At which share of Ni replaced by Co does the volume per atom of AlNi (CsCl type) come to 11.684 Å³, within 0.010 Å³? We answer this with MEAM calculations in LAMMPS 22 Jul 2025. We can run the calculation at 0, 25, 50, 75 and 100 %, and at no other setting.

The first run is at 75 %. It gives 11.731 Å³. The result exceeds the target. We need a second point to see the trend. At 50 %, the value is 11.814 Å³. From the last two runs, a straight line gives about 89 %. We take 100 %, the nearest setting. It returns 11.685 Å³. The result is close enough to 11.684 Å³. No further run is needed.